### Point defects in crystals that contain selenium: locating a target change in volume per atom

This entry seeks, among 8 point defects in crystals that contain selenium, one with a change in volume per atom of 1.1 %, within 0.1 %. The change in volume per atom is calculated for one candidate at a time with PBE+D3(BJ) in GPAW 26.7.0.

Each candidate's distance to the site's neighbours, taken from earlier calculations, is shown in the following table.

```json
[
  {"candidate": "Hf2Se3S", "crystal structure": "P-3m1", "defect": "Bi-doped, cell of 36 atoms", "mean distance to neighbours (Å)": 3.009},
  {"candidate": "MoTeSe", "crystal structure": "P6_3mc", "defect": "As-doped, cell of 24 atoms", "mean distance to neighbours (Å)": 2.526},
  {"candidate": "Mo4Se3S5", "crystal structure": "Pm", "defect": "20% Cl", "mean distance to neighbours (Å)": 2.528},
  {"candidate": "Mo2TeSe2S", "crystal structure": "P3m1", "defect": "P-doped, cell of 24 atoms", "mean distance to neighbours (Å)": 2.450},
  {"candidate": "Ga4SeS3", "crystal structure": "Cm", "defect": "Zn-doped, cell of 32 atoms", "mean distance to neighbours (Å)": 2.409},
  {"candidate": "NbWSe2S2", "crystal structure": "P-6m2", "defect": "12.5% As", "mean distance to neighbours (Å)": 2.651},
  {"candidate": "Ga3InSe4", "crystal structure": "P2_1/m", "defect": "Hg-doped, cell of 32 atoms", "mean distance to neighbours (Å)": 2.639},
  {"candidate": "Zr2TiSe3S3", "crystal structure": "P3m1", "defect": "Bi-doped, cell of 36 atoms", "mean distance to neighbours (Å)": 2.756}
]
```

Among point defects in crystals that contain selenium, a larger distance to the site's neighbours has mostly gone with a larger change in volume per atom in earlier results, and the search uses this to choose.

1. The first candidate is Zn-doped Ga4SeS3, with a change in volume per atom of -1.0 %.
2. The value is below the target. A candidate with a larger distance to the site's neighbours, Bi-doped Zr2TiSe3S3 at 2.756 Å, gives 1.3 %.
3. Too high a value calls for a smaller distance to the site's neighbours. The candidate NbWSe2S2 with 12.5% As, with 2.651 Å, is calculated next and gives -0.7 %.

After three runs, the search ends without a match. The guiding rule and the values obtained place the distance to the site's neighbours of the wanted crystal between 2.651 Å and 2.756 Å, yet no candidate left untried has a value in this interval. Closest was Bi-doped Zr2TiSe3S3, with 1.3 %.